**Choosing the strain along [010] under uniaxial stress that gives CoPdSi2 (P2_1) a target density**

Problem: at which strain along [010] under uniaxial stress does the density of CoPdSi2 (P2_1) reach 7.491 g/cm³, within 0.006 g/cm³? We answer this with PBEsol calculations in VASP 6.6.1. Calculations are available only at the following settings: -3, -1.5, 0, +1.5 and +3 %.

Starting at 0 %, the calculation yields 7.551 g/cm³.

So far the result is too high. We know that stretching a crystal usually lowers its density. Following that, the next run uses +3 % and yields 7.493 g/cm³.

With this result inside the tolerance, the search ends after two runs.